### Search for a target mean nearest-neighbour distance among crystals that contain caesium

Among 11 crystals that contain caesium, a crystal with a mean nearest-neighbour distance of 2.23 Å, within 0.07 Å, was sought by calculating the mean nearest-neighbour distance of one candidate after another with vdW-DF in SIESTA.

Each candidate's mean atomic mass, which is known in advance, appears in the following table.

| candidate | structure | mean atomic mass (u) |
|---|---|---|
| CsReO4 | I4_1/amd | 64 |
| CsK3I2Br2 | I4/mmm | 83 |
| Cs2NiF6 | Fm-3m | 49 |
| CsKBrNO8 | I-4m2 | 33 |
| CsRbK2Br2N2O16 | C222 | 31 |
| Cs2PdF6 | Fm-3m | 54 |
| CsRbGeF6 | P3m1 | 45 |
| CsRbK2I2Br2 | I-4m2 | 89 |
| CsRb2KI2Br2 | I-4m2 | 95 |
| CsRb3I2Br2 | I4/mmm | 100 |
| Cs2PtF6 | Fm-3m | 64 |

Among crystals that contain caesium, a higher mean atomic mass has in earlier results mostly gone with a larger mean nearest-neighbour distance, which served as a guide in choosing the next candidate.

A calculation for CsRb2KI2Br2, the first candidate, yields 3.53 Å.

Since the value exceeds the target, the next candidate is Cs2PdF6, whose mean atomic mass is lower at 54 u. Its result is 2.25 Å.

Its result meets the target of 2.23 Å within the tolerance, which identifies it as the crystal sought.